Determination of the pressure required for a target lattice parameter a in Hf3TiS8 (I-42m)

For Hf3TiS8 (I-42m), the pressure required to bring the lattice parameter a to 6.041 Å, within 0.007 Å, was established by a series of PBEsol calculations with GPAW. Runs can be performed only at the settings 0, 3, 6 and 9 GPa, and no intermediate values are accessible.

A value of 6.095 Å resulted from the initial run at 0 GPa. The value obtained so far was too high. Since pressure usually shortens the lattice parameters, the search moved to 3 GPa, which gave 6.045 Å. This is within the tolerance, and the search was therefore ended.